I look for a band gap of 6.737 eV, within 0.300 eV, among 14 crystals that contain silicon. The calculations are done with r2SCAN+D3(BJ) in VASP 6.6.1, one crystal at a time.

The table below lists the mean nearest-neighbour distance of every candidate, taken from earlier calculations.

```
candidate         mean nearest-neighbour distance (Å)
MgSiN2 (I-42d)                                 1.8288
SiF4 (C2/c)                                    1.5670
ZrSiS4 (P2/m)                                  2.3826
K2ZnSiH8 (P3m1)                                1.7292
Si2H2O3 (R-3)                                  1.5261
Si2TeS3 (Cm)                                   2.1953
SiO2 (P3_121)                                  1.6112
SiSe2 (Ibam)                                   2.2805
ZnSiO3 (R3m)                                   1.8377
SiTe2 (C2/c)                                   2.5229
SiSbTe3 (R-3)                                  2.5926
SiBr4 (P2_1/c)                                 2.1937
SiTeS (Ima2)                                   2.2649
Si2Sb2Te3S3 (P1)                               2.3752
```

Among crystals that contain silicon, a larger mean nearest-neighbour distance has mostly gone with a smaller band gap in earlier results, so I let that steer the search.

For MgSiN2, the first candidate, I find 4.055 eV.

The value falls short, so I look for a smaller mean nearest-neighbour distance and pick Si2H2O3, at 1.5261 Å. Its result is 6.893 eV.

The result lies within the tolerance of the target, which makes this the crystal I wanted.